### Finding a target change in volume per atom among bismuth-doped crystals

The runs below search 14 bismuth-doped crystals for one whose change in volume per atom is 4.77 %, allowing 0.20 % either way. Each run covers one candidate and uses SevenNet-0 in SevenNet.

For each candidate, the distance to the site's neighbours is already known from previous calculations. These values are listed below.

| candidate | crystal structure | defect | mean distance to neighbours (Å) |
|---|---|---|---|
| Sc2ZnSnO6 | R3 | Bi-doped, cell of 40 atoms | 2.31 |
| Si2Ge | P-3m1 | Bi-doped, +1% biaxial strain in the (0001) plane, cell of 24 atoms | 2.67 |
| WSiC2 | P3m1 | Bi-doped, cell of 32 atoms | 2.25 |
| Ir5Sn7 | I4mm | Bi-doped, cell of 36 atoms | 2.80 |
| ZnHgTeSe | R3m | Bi-doped, cell of 28 atoms | 2.81 |
| GaP | zinc blende | Bi-doped, cell of 32 atoms | 2.68 |
| ZnCd3Se2S2 | P3m1 | Bi-doped, cell of 32 atoms | 2.79 |
| ZrHfSi2O8 | I-4m2 | Bi-doped, cell of 48 atoms | 2.35 |
| HfSnO4 | Pmn2_1 | Bi-doped, cell of 24 atoms | 2.25 |
| Si2N2O | Cmc2_1 | Bi-doped, cell of 30 atoms | 2.14 |
| In2Ge2O7 | C2/m | Bi-doped, cell of 33 atoms | 2.11 |
| BaAg2SnS4 | I222 | Bi-doped, cell of 32 atoms | 2.63 |
| Ag2PdO2 | Immm | Bi-doped, cell of 35 atoms | 2.37 |
| Cd3TeSe2 | P3m1 | Bi-doped, cell of 24 atoms | 2.82 |

Among bismuth-doped crystals, earlier results suggest that the change in volume per atom mostly falls as the distance to the site's neighbours rises. The search uses this to choose the next candidate.

1. First, Bi-doped GaP is calculated. Its change in volume per atom is 2.06 %.
2. Too low, so the next choice is Bi-doped WSiC2, whose distance to the site's neighbours is smaller (2.25 Å). The result is 4.81 %.

This crystal meets the target of 4.77 %, which ends the search.